## Finding the share of N replaced by C that gives YSc3Al2N6 (Cm) the wanted lattice parameter c

We searched for the share of N replaced by C that brings the lattice parameter c of YSc3Al2N6 (Cm) to 7.9248 Å within 0.0030 Å, calculating each setting with MACE-MPA-0 in MACE. The available runs are restricted to 0, 5.56, 8.33 and 16.67 %, and intermediate settings were not computed.

We started at 0 %, which gives 7.9310 Å. With the first run at an extreme setting giving too high a value, there was only one way to go, and 5.56 % was run next, giving 7.9228 Å. With this the target of 7.9248 Å is met within the tolerance, and the search is complete. By interpolation between the runs, 7.9248 Å itself corresponds to about 4.20 %.